This record follows a search through 12 sheets that contain bismuth for an ionisation energy of 7.734 eV, within 0.070 eV. Each candidate is calculated in turn with r2SCAN+D3(BJ), using VASP. All crystal structures were first relaxed with PBE+D3(BJ), and the calculations were then done on those structures. The table below lists the band gap of each candidate, taken from earlier calculations.

```json
[
  {"candidate": "LiBiCl4", "form": "single layer", "band gap (eV)": 3.313},
  {"candidate": "Bi2Te3", "form": "single layer", "band gap (eV)": 1.366},
  {"candidate": "Bi2Te2Se", "form": "3 layers", "band gap (eV)": 0.542},
  {"candidate": "BiSbI6", "form": "3 layers", "band gap (eV)": 2.443},
  {"candidate": "InBiSe3", "form": "2 layers", "band gap (eV)": 0.738},
  {"candidate": "Bi2Sb4Te3Se6", "form": "2 layers", "band gap (eV)": 0.747},
  {"candidate": "BiSbBr6", "form": "2 layers", "band gap (eV)": 2.733},
  {"candidate": "LaBiS2O", "form": "2 layers", "band gap (eV)": 0.846},
  {"candidate": "Bi2TeSe2", "form": "2 layers", "band gap (eV)": 0.994},
  {"candidate": "Bi2Se3", "form": "3 layers", "band gap (eV)": 0.610},
  {"candidate": "Bi2S3", "form": "parallel, S over S", "band gap (eV)": 1.285},
  {"candidate": "BiSbTeSe2", "form": "single layer", "band gap (eV)": 1.186}
]
```

In earlier results for sheets that contain bismuth, the ionisation energy was mostly higher when the band gap was larger. The next candidate is chosen with this in mind.

The first candidate is InBiSe3, whose ionisation energy comes out at 5.913 eV. Too low. Moving to a larger band gap, the search takes LiBiCl4, at 3.313 eV, which returns 7.762 eV. This crystal is the one the search was for. It took two runs to find it.